I looked for a crystal among 10 crystals that contain magnesium with a longitudinal speed of sound of 3.75 km/s, within 0.08 km/s, calculating the longitudinal speed of sound for one candidate at a time with PET-OMAD-S+D3(BJ) in UPET.

The mean atomic mass of each candidate is already known and is listed in the following table.

```json
[
  {"candidate": "Mg4SiSn3N8", "structure": "P3m1", "mean atomic mass (u)": 37},
  {"candidate": "Mg5TeSe4", "structure": "I4/m", "mean atomic mass (u)": 57},
  {"candidate": "MgZnW2O8", "structure": "P2", "mean atomic mass (u)": 49},
  {"candidate": "Mg3ZnCd4S8", "structure": "Pm", "mean atomic mass (u)": 53},
  {"candidate": "Mg2AlAgS4", "structure": "I-42m", "mean atomic mass (u)": 39},
  {"candidate": "MgBeHgS3", "structure": "P3m1", "mean atomic mass (u)": 55},
  {"candidate": "MgZnCd2Se4", "structure": "Amm2", "mean atomic mass (u)": 79},
  {"candidate": "Mg2Cd2Te3Se", "structure": "Fmm2", "mean atomic mass (u)": 92},
  {"candidate": "CaMgAlAgS4", "structure": "I-4", "mean atomic mass (u)": 41},
  {"candidate": "MgZn5Se6", "structure": "Pmm2", "mean atomic mass (u)": 69}
]
```

I picked the next candidate using a trend seen in earlier results for crystals that contain magnesium, where those with a higher mean atomic mass mostly have a lower longitudinal speed of sound.

1. The longitudinal speed of sound of Mg2AlAgS4, the first candidate, is 5.48 km/s.
2. Since the result exceeds the target, the next candidate has a higher mean atomic mass. I took MgZn5Se6 (69 u) and obtained 4.35 km/s.
3. Drawing a straight line through the two most recent results gives a mean atomic mass of roughly 85 u. I therefore calculated MgZnCd2Se4 (79 u), the nearest candidate left, and obtained 3.88 km/s.
4. The value is above the target. Moving to a higher mean atomic mass, I calculated Mg2Cd2Te3Se, whose mean atomic mass is 92 u, and found 3.42 km/s.

I stopped the search at this point. The results and the search rule put the wanted mean atomic mass between 79 u and 92 u, but no untried candidate lies in this interval. Of the crystals I computed, MgZnCd2Se4 came closest, at 3.88 km/s.